Using GPAW 26.7.0 with HSE06@PBE, we calculate the band gap of 11 crystals of three elements one by one until one comes to 1.05 eV, within 0.10 eV. All crystals entered the calculations in structures previously relaxed with PBEsol. The known mean atomic mass of all candidates is listed in the following table.

```
candidate         mean atomic mass (u)
HfSn2O6 (I4/mmm)                 56.88
AlB2N3 (Imm2)                    15.10
Sr3TeO2 (P-3m1)                  70.41
NaBiS2 (Cccm)                    74.02
Ba2SeS (P4/mmm)                  96.42
LiAgCl2 (P4/mmm)                 46.43
GeSn3O8 (I-42m)                  46.40
KZnSb (P6_3mc)                   75.41
Na2MgCl4 (Pbam)                  30.30
Al3As2P (Cmc2_1)                 43.63
Cd2Sb2O7 (Fd-3m)                 52.76
```

For crystals of three elements, earlier results link a higher mean atomic mass to a smaller band gap in most cases. Candidates are picked with this in mind.

The first candidate is HfSn2O6, and its band gap comes out as 2.18 eV. This is too high, so the next candidate has a higher mean atomic mass: NaBiS2, with 74.02 u. It gives 1.35 eV. From the last two results, a linear estimate points to a mean atomic mass of roughly 80.22 u. Among those left, KZnSb is closest with 75.41 u. It returns 1.02 eV. This is within the tolerance, so this crystal is the one sought.